The density of GaN (wurtzite) should come to 5.711 g/cm³, within 0.010 g/cm³. The biaxial strain in the (10-10) plane that achieves this is sought with PBE in VASP 6.6.1. The available settings are 0, +0.8, +1.6 and +2.4 %, and nothing in between can be run.

Run one: +1.6 %, giving 5.776 g/cm³. So far the result is too high, and stretching a crystal usually lowers its density. That points to +2.4 %, which gives 5.711 g/cm³. Here the search ends, since the result is within the tolerance.